The task was to identify which of 12 crystals of space group R3m has a minimum direct gap of 0.70 eV within 0.07 eV. The minimum direct gap was computed successively for individual candidates with AM05 in Quantum ESPRESSO. All structures used here were relaxed beforehand with PBEsol. The mean atomic mass of each candidate is already known and is listed below.

| candidate | mean atomic mass (u) |
|---|---|
| Cd5Se2S3 | 81.62 |
| Zn3AlInO6 | 39.45 |
| AlGa3P4 | 45.01 |
| AlInAsP | 61.92 |
| Zn5Se2S3 | 58.10 |
| Sc2GaIn2N5 | 45.93 |
| Si3Ge | 39.22 |
| Pb5Se4S | 138.39 |
| MgGaInO4 | 38.98 |
| AlGa4P5 | 46.07 |
| ScZnAlO4 | 28.76 |
| Cd5Se4S | 91.00 |

The choice of candidates was guided by earlier results for crystals of space group R3m, in which a higher mean atomic mass mostly goes with a smaller minimum direct gap. For Cd5Se4S, the first candidate, the calculation yields 0.55 eV. Since the result is too low, Cd5Se2S3, whose mean atomic mass is lower at 81.62 u, was calculated next, giving 0.67 eV. With 0.67 eV, Cd5Se2S3 meets the target of 0.70 eV after two runs.